**Target work function in films that contain magnesium**

Task: find which of 10 films that contain magnesium has a work function of 3.7 eV, within 0.1 eV. Work function calculated one candidate at a time with PBEsol in VASP. Earlier calculations give the following mean nearest-neighbour distance for the candidates.

| candidate | crystal structure | film | mean nearest-neighbour distance (Å) |
|---|---|---|---|
| Mg2Ag(001) | – | 10 Å, Mg at the surface | 2.812 |
| MgAu(110) | CsCl type | 13.8 Å | 2.794 |
| LiMg2(10-10) | P-3m1 | 8.2 Å | 3.026 |
| Lu2YMg3(11-20) | – | 10 Å, Y at the surface | 3.212 |
| Mg3Au(0001) | P6_3/mmc | 17.0 Å | 2.739 |
| MgGaNi2(110) | Heusler | 8.3 Å | 2.486 |
| Mg4Sb2O(001) | I4/mmm | 14.4 Å | 2.401 |
| MgAl(001) | P2/m | 22.7 Å | 2.870 |
| Mg4GaBi(11-20) | R-3m | 7.0 Å | 2.739 |
| Y3Mg2CdPt3(110) | – | 8 Å, Mg at the surface | 2.848 |

Among films that contain magnesium, those with a larger mean nearest-neighbour distance have mostly had a smaller work function in earlier results, so the search uses mean nearest-neighbour distance as a guide. Start with LiMg2(10-10): 3.5 eV. To bring the result up, MgAl(001) is calculated next, with a smaller mean nearest-neighbour distance of 2.870 Å. It gives 3.7 eV. That meets the target of 3.7 eV, so this crystal is the one looked for. Stopped after two runs.